The aim is to find, among 11 crystals that contain selenium, one with a band gap of 2.0 eV, to within 0.1 eV. The band gap is calculated with PBE in FLEUR, one candidate at a time. Each structure had first been relaxed with PBEsol. Listed below is the mean atomic mass of each candidate, known beforehand.

```
candidate   structure  mean atomic mass (u)
Zn2SeS             Cm                  60.4
GaTlSeS           R3m                  96.3
Pb3Se2S        I4/mmm                 135.3
ZnCd2Se3        I-4m2                  87.9
Bi3Se2S         P-3m1                 136.2
CdPbSeS           R3m                 107.7
Mg2SeS           R-3m                  39.9
MgSnSe2          R-3m                  75.2
GeSnTeSe         Pmm2                  99.5
SnPb2TeSe2       Imm2                 136.4
Cd3TeSe2        P-3m1                 103.8
```

Earlier results suggest that, within crystals that contain selenium, the band gap is mostly smaller where the mean atomic mass is higher. This informs the next choice.

Candidate one is GaTlSeS: 0.0 eV. Below target. Next is Mg2SeS, whose mean atomic mass is lower, at 39.9 u. It returns 2.0 eV. Close enough to 2.0 eV, so this crystal is the one looked for.